The question here is what thickness of a hydrogen-capped film with (0001) faces brings the minimum direct gap of C (P6_3/mmc) to 8.54 eV, to within 0.03 eV. Calculations with non-SCC DFTB+LJ in DFTB+ 25.1 answer it. Calculations were possible at 6.2, 8.3, 10.4 and 12.5 Å, and at no other settings.

Starting point 8.3 Å, result 8.24 eV. That's too low, and one run doesn't show which way to go, so the next is at 10.4 Å. It gives 8.07 eV. The result got worse, so the next run is on the other side, at 6.2 Å, with 8.52 eV. This one is inside the tolerance, and the search ends with three runs.